An electron affinity of 4.330 eV, within 0.020 eV, is the target. The 9 candidates are sheets that contain bismuth, and each is calculated individually with PBE+D4 in VASP. Before these calculations, all structures were relaxed with PBE+D3(BJ).

The table below lists the band gap for each candidate. The values come from earlier calculations.

| candidate | form | band gap (eV) |
|---|---|---|
| BiSbTe3 | 2 layers | 0.449 |
| BiSbSe2I2 | 2 layers | 1.401 |
| Bi2Sb2Te3Se3 | 2 layers | 0.361 |
| Bi3SbTe6 | single layer | 0.920 |
| BiSbS2I2 | 2 layers | 1.525 |
| BiSb3Te4Se2 | single layer | 0.700 |
| BiBr3 | 2 layers | 2.854 |
| Bi2Te2Se | single layer | 0.905 |
| Bi4Te3Se3 | 2 layers | 0.536 |

The choice of candidates rests on earlier results for sheets that contain bismuth. In these, the electron affinity is mostly smaller where the band gap is larger.

The first calculation is for BiBr3. It yields an electron affinity of 4.227 eV. Since the result is too low, BiSbS2I2 is chosen next for its smaller band gap of 1.525 eV. It yields 4.011 eV. The rule of thumb fails for BiSbS2I2, whose result moved away from the target. The band gap does not determine everything. A result that is too low calls for a smaller band gap. The candidate Bi2Sb2Te3Se3 has 0.361 eV. It yields 4.628 eV. A straight line through the last two points indicates a band gap of about 0.923 eV, and Bi3SbTe6, whose band gap of 0.920 eV is the nearest among the rest, returns 4.316 eV. The target was 4.330 eV, and this result lies within the tolerance. This crystal is therefore the one that was sought.